## Finding the shear strain between [001] and [110] at which CoSi2 (fluorite) reaches a target maximum zone-centre phonon frequency without LO shift

Calculations with PBE in VASP 6.6.1 are used to determine the shear strain between [001] and [110] at which the maximum zone-centre phonon frequency without LO shift of CoSi2 (fluorite) equals 335.6 cm⁻¹, within a tolerance of 0.6 cm⁻¹. The setup permits calculations at 0, +1.5, +3 and +4.5 %, and no other values can be chosen.

The first run, at +3 %, gives 339.8 cm⁻¹. This is too high. Since a single run does not show in which direction to proceed, a second run is made at 0 %. It gives 331.7 cm⁻¹. According to a straight line through the last two points, the target lies at roughly +1.4 %. At +1.5 %, the nearest available setting, the value is 335.9 cm⁻¹. This agrees with the target of 335.6 cm⁻¹ within the tolerance, which concludes the search after three runs.